I search 9 elemental crystals for a product of resistivity and mean free path of 3.638 ×10⁻¹⁶ Ω m² ± 0.200 ×10⁻¹⁶ Ω m², calculating one candidate after another with r2SCAN+rVV10 in VASP 6.6.1.

Earlier calculations give the Fermi velocity of each candidate:

| candidate | structure | mean Fermi velocity (×10⁵ m/s) |
|---|---|---|
| Ag | fcc | 14.8 |
| Fe | bcc | 4.4 |
| W | bcc | 8.6 |
| Ru | fcc | 7.1 |
| Mo | bcc | 8.4 |
| Ta | bcc | 6.2 |
| K | fcc | 8.6 |
| V | bcc | 4.2 |
| Au | fcc | 14.3 |

Guide for the choice: in earlier results for elemental crystals, crystals with a higher Fermi velocity have mostly had a larger product of resistivity and mean free path.

The first candidate is Fe, and its product of resistivity and mean free path comes out as 6.605 ×10⁻¹⁶ Ω m².

Above the target, so the next candidate should have a lower Fermi velocity. V, at 4.2 ×10⁵ m/s, gives 3.529 ×10⁻¹⁶ Ω m².

The result is close enough to 3.638 ×10⁻¹⁶ Ω m². I take this crystal as the answer.